A crystal with the wanted band gap among sheets that contain tin

Target: a band gap of 2.439 eV, within 0.040 eV, among 10 sheets that contain tin. Each candidate is calculated separately with AM05 in SIESTA 5.4.2.

Here is the mean nearest-neighbour distance for each candidate, taken from earlier calculations.

```
candidate   mean nearest-neighbour distance (Å)
TaSnSe4                                  2.6191
Zr2HfSnTe8                               2.8892
ZrSnO4                                   2.1117
HfMoSnS6                                 2.4574
HfSnTe2Se2                               2.7396
HfSn2S6                                  2.5699
ZrSnSe4                                  2.7080
Sn2SeS                                   2.6605
CdSnSeS                                  2.5883
SnPbSeS                                  2.7063
```

The choice leans on earlier results for sheets that contain tin, where a larger mean nearest-neighbour distance has mostly meant a smaller band gap. HfSnTe2Se2 goes first and comes out at 0.000 eV. The result is below the target, so the next candidate should have a smaller mean nearest-neighbour distance. ZrSnO4 has 2.1117 Å and comes out at 2.459 eV. That is the one. Finished after two runs.